This search looks for the thickness of a film with (001) faces that brings the mean nearest-neighbour distance of LiAlO2 (P4_12_12) to 1.7308 Å within 0.0020 Å, using Quantum ESPRESSO with PBEsol. Only the following settings are available for runs: 4.7, 6.3, 7.8 and 9.4 Å.

Running at 9.4 Å first, we obtain 1.7639 Å.

With the first run at the end of the range already too high, every remaining candidate lies on one side. The workflow picks 6.3 Å and obtains 1.7368 Å.

We are getting closer but are not there yet, so we continue to 4.7 Å and obtain 1.7321 Å.

This is within the tolerance of the target, so the search stops here.